This section locates the biaxial strain in the (001) plane at which the calculated mean nearest-neighbour distance of BeTe (zinc blende) equals 2.429 Å, within 0.002 Å. All runs use PBEsol in VASP. Runs can be carried out only at -1.6, -0.8, 0, +0.8 and +1.6 %, with no intermediate settings.

We start at +0.8 % and obtain 2.438 Å. The value obtained so far is too high. It is known that stretching a crystal usually moves its atoms apart, so the search moves to -0.8 % and obtains 2.422 Å. Linear estimation from the two latest runs gives about -0.10 %. The nearest available setting is 0 %, which returns 2.430 Å. No further adjustment is required, as this result meets the tolerance.